Finding a crystal with a set linear thermal expansion coefficient at 300 K among crystals that contain lithium

We have 14 crystals that contain lithium and want one with a linear thermal expansion coefficient at 300 K of 19.4 ×10⁻⁶/K, allowing 0.6 ×10⁻⁶/K. Calculations with PBEsol in Quantum ESPRESSO are made for one candidate at a time. Earlier calculations have already provided the shear modulus for all candidates. They are collected in the following table.

| candidate | shear modulus (GPa) |
|---|---|
| LiPt3 (Cu3Au type) | 99.6 |
| Li2InPd (F-43m) | 22.6 |
| Li2InAg (F-43m) | 22.0 |
| KLiS (P4/nmm) | 19.3 |
| LiHgP (half-Heusler) | 35.1 |
| LiZn (Fd-3m) | 30.9 |
| NaLi3Te2 (Pn-3m) | 13.6 |
| LiZnSb (half-Heusler) | 29.9 |
| LiRhO2 (R-3m) | 50.9 |
| LiAlAg2 (Heusler) | 37.7 |
| Li4Al4Si3Ge (P-43m) | 53.1 |
| LiAu3 (Cu3Au type) | 36.0 |
| LiNO3 (R-3c) | 28.4 |
| LiO (P6_3/mmc) | 53.1 |

Among crystals that contain lithium, a higher shear modulus has mostly gone together with a smaller linear thermal expansion coefficient at 300 K in earlier results, and this guides our choice. The search opens with NaLi3Te2. Its linear thermal expansion coefficient at 300 K is 26.0 ×10⁻⁶/K. Since we are above the target, we choose a crystal with a higher shear modulus. LiZn, at 30.9 GPa, gives 26.2 ×10⁻⁶/K. The result for LiZn moved away from the target, against the rule of thumb, so the shear modulus is not all that counts. We continue the search. Since we are above the target, we choose a crystal with a higher shear modulus. Li4Al4Si3Ge, at 53.1 GPa, gives 11.9 ×10⁻⁶/K. By a straight-line estimate, we want a shear modulus of about 41.5 GPa. The remaining candidate closest to this is LiAlAg2, at 37.7 GPa, and it gives 19.0 ×10⁻⁶/K. This crystal meets the requirement, which completes the search.